### Which pressure gives CaSe (rock salt) the right volume per atom

So, for CaSe (rock salt): which pressure brings its volume per atom to 26.38 Å³, to within 0.03 Å³? We'll work it out with PBE, using the unnamed code. Keep in mind that the choices are -1, 0, 0.3 and 0.7 GPa. We can't do a run at any other setting.

Starting at 0 GPa, we get 26.44 Å³. So far the result is too high. The physics helps here: pressure lowers the volume per atom. Following that, we pick 0.3 GPa, which comes out at 26.28 Å³. The target of 26.38 Å³ lies between the results for 0 GPa and 0.3 GPa, which are neighbouring settings, but neither one is within the tolerance. The closer of the two is 0 GPa, at 26.44 Å³. A straight line between the two results would hit the target at about 0.11 GPa.